# Finding the pressure at which NaYF4 (R-3m) reaches the wanted band gap

We look for the pressure at which NaYF4 (R-3m) has a band gap of 10.18 eV, within 0.02 eV. All runs use PBE0@PBE in GPAW 26.7.0. All calculations use structures relaxed with LDA. Calculations can be run at 0, 2.5, 5 and 7.5 GPa and at no other settings.

We start at 0 GPa and obtain 10.05 eV.

Result of the first run: too low, at the end of the range of settings. The search therefore continues on the one remaining side, with 2.5 GPa, which gives 10.19 eV.

That lies within tolerance of the target of 10.18 eV. The search ends after two runs.